## Which of the crystals that contain nitrogen comes closest to a target effective hole mass

The question is which of 9 crystals that contain nitrogen has an effective hole mass of 0.64 mₑ, within 0.04 mₑ. The effective hole mass is calculated with mBJ in VASP 6.6.1, one candidate at a time. Structures came from an earlier relaxation with HSE06. Based on earlier calculations, the candidates have the following band gap:

```
candidate  structure  band gap (eV)
SrTaNO2         P4mm           2.71
HfGeN2O           Cc           5.03
MgZnC2N4        P2/m           3.64
ZnSiN2        Pna2_1           4.42
MgCN2           R-3m           5.17
Sc2AlInN4       P4mm           1.10
YSc2InN4        P4mm           1.37
MgWN2       P6_3/mmc           1.32
MgZn3C4N8       R-3m           3.62
```

Earlier results for crystals that contain nitrogen show that those with a larger band gap mostly have a larger effective hole mass, which helps guide the choice. For HfGeN2O, the first candidate, the calculation gives 3.46 mₑ. Too high. Moving to a smaller band gap, the next candidate is Sc2AlInN4 at 1.10 eV, giving 0.66 mₑ. This crystal matches 0.64 mₑ within tolerance, which ends the search.